## Search among crystals that contain bismuth for a set formation energy

Target: a formation energy of -1.92 eV/atom, within 0.08 eV/atom, for one of 10 crystals that contain bismuth. Calculations are done one at a time with MACE-MPA-0 in MACE.

Listed here: volume per atom for every candidate, taken from earlier calculations.

| candidate | structure | volume per atom (Å³) |
|---|---|---|
| ScBiO3 | R3m | 15.26 |
| GaAu2BiO4 | P-3m1 | 15.51 |
| KLiNbBiO6 | R3 | 13.85 |
| In3BiAsP | Imm2 | 31.68 |
| Ba2PbBiO6 | C2/m | 16.82 |
| Ba2TaBiO6 | Fm-3m | 16.49 |
| BaBiAsO6 | P312 | 16.22 |
| KTl2Bi3S6 | C2/m | 27.97 |
| LaAl2BiO6 | P4_2/mcm | 11.17 |
| Ba2ScBiO6 | Fm-3m | 15.29 |

For crystals that contain bismuth, earlier results link a larger volume per atom with a higher formation energy in most cases. Candidates are picked with this in mind.

First candidate: ScBiO3, with a formation energy of -2.50 eV/atom. The result lies below the target. The next candidate therefore has a larger volume per atom: Ba2PbBiO6, at 16.82 Å³, which gives -1.92 eV/atom. Match found. The search ends with this crystal.